For VSe2 (single layer), the biaxial strain in its plane is adjusted until the calculated maximum zone-centre phonon frequency without LO shift lies within 1 cm⁻¹ of 342 cm⁻¹. All runs use PBEsol in GPAW. Calculations are available only at the following settings: -1, 0, +1 and +2 %.

The first run, at 0 %, gives 351 cm⁻¹. Too high. With one point the direction is undetermined, so the next run is at +1 %: 345 cm⁻¹. The last step moved in the right direction but not far enough, so the next run is at +2 %, further on. It gives 338 cm⁻¹. The search ends without a setting within the tolerance. The neighbouring settings +1 % and +2 % give results on either side of 342 cm⁻¹. The nearest result is that of +1 %, 345 cm⁻¹. A straight line between the two results gives the target at approximately +1.4 %.